**Matching a wanted formation energy within crystals that contain aluminium: a computational search**

Using VASP 6.6.1 with PBE, we calculate the formation energy of 12 crystals that contain aluminium, one at a time, until one reaches −2.63 eV/atom within 0.10 eV/atom. Earlier calculations provide the following volumes per atom for the candidates.

```
candidate	structure	volume per atom (Å³)
BaTiAlBO6	R3	13.51
AlPO4	P3_121	13.76
Ta4Al8Cu3Pt	Immm	15.73
HoAlFe	Amm2	17.83
Al3NiRu	I4mm	13.39
Nb3Al3Ru2	Pmm2	15.79
Tb6Y4Al3Co	P6_3/mmc	27.03
AlB5N6	P3m1	6.71
Al2In	Immm	20.49
La3Al2RuO9	P4/mmm	11.59
AlIn2Cu3O6	C2/m	12.93
CaAl8Fe4	Fmm2	14.74
```

For crystals that contain aluminium, earlier results suggest that the formation energy is mostly higher where the volume per atom is larger, and the search follows this trend.

Our first calculation, for BaTiAlBO6, yields −2.85 eV/atom. The result is below the target. Next is CaAl8Fe4, with a larger volume per atom of 14.74 Å³, giving −0.35 eV/atom. By a linear estimate the target lies at a volume per atom of about 13.62 Å³. AlPO4 (13.76 Å³) is the nearest candidate left and gives −2.66 eV/atom. This is the crystal we were after, which completes the search.